### Target band gap of Ti3GeO8 (P3m1) and the biaxial strain in the (11-20) plane that yields it

The aim is to find the biaxial strain in the (11-20) plane that brings the band gap of Ti3GeO8 (P3m1) to 3.696 eV, within 0.009 eV. We answer this with revTPSS in VASP 6.6.1. We relax all crystal structures with PBEsol before these calculations. The available settings are limited to -1, 0, +1 and +2 %.

A first run at +1 % gives a value of 3.596 eV.
This is too low, and a single run does not show which way to go, so we add a run at -1 %. It gives 3.699 eV.
The search ends at -1 %, which gives 3.699 eV and thus meets the target.